### Finding the biaxial strain in the (100) plane at which HfTiSi2 (P2_1/m) reaches a chosen density

For HfTiSi2 (P2_1/m), the question is what biaxial strain in the (100) plane gives a density of 7.13 g/cm³, within 0.02 g/cm³. Runs at different settings were calculated in GPAW 26.7.0 with PBE. It should be kept in mind that runs are possible only at 0, +1, +2 and +3 %.

A first run is made at 0 %, and it gives 7.25 g/cm³. At this stage the value is too high. Since stretching a crystal usually lowers its density, the search moved to +2 %, and the calculation there gave 7.04 g/cm³. A linear estimate from the last two runs gives about +1.1 %. The next run is therefore made at +1 %, the nearest available setting, and gives 7.14 g/cm³. This meets the target of 7.13 g/cm³ within the tolerance, and the search ends.

To make the steps easier to follow, every run described above is listed in the table below in the order it was made.

\begin{tabular}{lr}
\hline
strain (\%) & density (g/cm³) \\
\hline
0 & 7.25 \\
2 & 7.04 \\
1 & 7.14 \\
\hline
\end{tabular}